# Search over biaxial strain in the (001) plane for a set volume per atom of Ta3Mo (P4/mmm)

The task is to find the biaxial strain in the (001) plane for which the volume per atom of Ta3Mo (P4/mmm) equals 16.44 Å³, allowing 0.02 Å³. Runs are done with LDA in VASP. Calculations are limited to the settings -2.25, -1.5, -0.75 and 0 %.

Run 1, at 0 %, gives 16.68 Å³.

-0.75 % next, because the value is too high and stretching a crystal usually gives it more volume. Result: 16.56 Å³.

The last two runs, joined by a straight line, meet the target at roughly -1.50 %. Using -1.5 %, the nearest available, gives 16.44 Å³.

Inside the tolerance, so search finished. Total: three runs.